**A target net spin moment per atom among films with (100) faces**

Among 10 films with (100) faces, we looked for one with a net spin moment per atom of 0.6 μB, allowing 0.1 μB, and evaluated the candidates one by one with PBEsol in the unnamed code.

For each candidate the density of states near the Fermi level is already known from earlier calculations:

\begin{tabular}{lrrr}
\hline
candidate & crystal structure & film & DOS within 0.2 eV of the Fermi level (states/eV per atom) \\
\hline
FeCoTe2(100) & Imm2 & 5.9 Å & 0.8 \\
FeCo8(100) & I4/mmm & 3.7 Å & 1.6 \\
Mn2Fe2Co(100) & C2/m & 11.5 Å & 1.2 \\
KMnCoAs2(100) & I-4m2 & 3.8 Å & 0.5 \\
LaMnAs(100) & – & 8 Å, La at the surface & 0.9 \\
MnFe2Co3Ni(100) & – & 10 Å, Mn at the surface & 1.2 \\
FeCo2Ni2(100) & C2/m & 10.6 Å & 1.2 \\
In7Tl2Ru3(100) & – & 10 Å, Tl at the surface & 0.7 \\
Ti2Nb2SO7(100) & – & 13 Å, S at the surface & 0.5 \\
CoCu4(100) & C2/m & 3.6 Å & 0.9 \\
\hline
\end{tabular}

For films with (100) faces, earlier results show a larger net spin moment per atom mostly where the density of states near the Fermi level is higher, so this trend guides the search. The search began with FeCo2Ni2(100), with a result of 1.5 μB. Too high, so a lower density of states near the Fermi level was needed next. FeCoTe2(100), with a density of states near the Fermi level of 0.8 states/eV per atom, yields 0.4 μB. The value is below the target, and the next candidate therefore has a higher density of states near the Fermi level. For LaMnAs(100), with 0.9 states/eV per atom, the result is 0.5 μB. With this the target of 0.6 μB is met within the tolerance, and this crystal is the answer.